Calculations with PBEsol in GPAW 26.7.0 are used to find the share of Ag replaced by Pd at which ZnAg (R-3m) has a mean nearest-neighbour distance of 2.646 Å, to within 0.005 Å. At settings other than 0, 25, 50, 75 and 100 %, no runs could be done.

A first run at 75 % results in 2.631 Å. This is too low, and one run does not show which way to go, so a second run is made at 25 %. It gives 2.706 Å. Between 25 % and 75 % the result passes the target, and a run at 50 % within this range gives 2.658 Å. The neighbouring settings 50 % and 75 % gave results on either side of 2.646 Å, but neither came within the tolerance. The closer of the two was 50 %, with 2.658 Å. A straight line between the two results reaches 2.646 Å at about 61 %.